## Which share of Ga replaced by Al gives Ga6Sb3As2P (Pm) the longitudinal speed of sound we want?

At which share of Ga replaced by Al does the longitudinal speed of sound of Ga6Sb3As2P (Pm) reach 4.92 km/s, within 0.04 km/s? I answer this with PET-OMat-S calculations in UPET 0.3.1. Keep in mind that the calculations cover just 16.7, 66.7, 83.3 and 100 %. Values in between were not computed.

Starting at 83.3 %, I obtain 5.08 km/s.

The value is above the target. With a single run I cannot tell the direction, so I try 100 % next and get 5.27 km/s.

According to a linear estimate from the last two runs, about 69 % should hit the target. The nearest available choice is 66.7 %. It yields 4.91 km/s.

This meets the target of 4.92 km/s within the tolerance, and the search stops.